Let us ask at what strain along [1-100] under uniaxial stress the volume per atom of La2O3 (P-3m1) equals 16.058 Å³, allowing a tolerance of 0.004 Å³. The answer comes from calculations with WC, made in SIESTA. Calculations are available only at the following settings: -1.5, -0.75, 0, +0.75 and +1.5 %.

We begin at 0 % and obtain 16.092 Å³. The value so far is too high. Since stretching a crystal usually gives it more volume, the next setting lies on the side that corrects this, and it is −0.75 %. It gives 16.073 Å³. A linear estimate from the last two runs places the target near −1.34 %. We take the nearest available setting, −1.5 %, and obtain 16.056 Å³. This is close enough to the target, and no further run is needed.